**Search for the biaxial strain in the (010) plane at which YScN2 (C2) reaches a given volume per atom**

For YScN2 (C2), the biaxial strain in the (010) plane is varied until the volume per atom comes to 12.51 Å³ within 0.04 Å³. Runs use MACE 0.3.16 with MACE-MPA-0+D3(BJ). The available settings are -2, -1, 0, +1 and +2 %. Runs at other settings are not possible.

Starting at 0 %, the result is 12.92 Å³. The current value is too high. Since stretching a crystal usually gives it more volume, the next run uses -2 %, which gives 12.53 Å³. This meets the target 12.51 Å³ within the tolerance. The search ends here, after two runs.